At which share of Ga replaced by Al does the formation energy of Ga2PN (Pmn2_1) come to −0.802 eV/atom, within 0.020 eV/atom? Calculations with PBEsol in VASP answer this. The set of permitted settings is 0, 25, 50, 75 and 100 %. Runs outside this set are not possible.

Run 1 at 75 %: −0.632 eV/atom.

Too high. To establish the direction, the next run is at 25 %, which gives −0.453 eV/atom.

The last step went in the wrong direction. The next run is at 100 %, on the other side. It gives −0.791 eV/atom.

This satisfies the tolerance, so no further runs are needed. Total: three runs.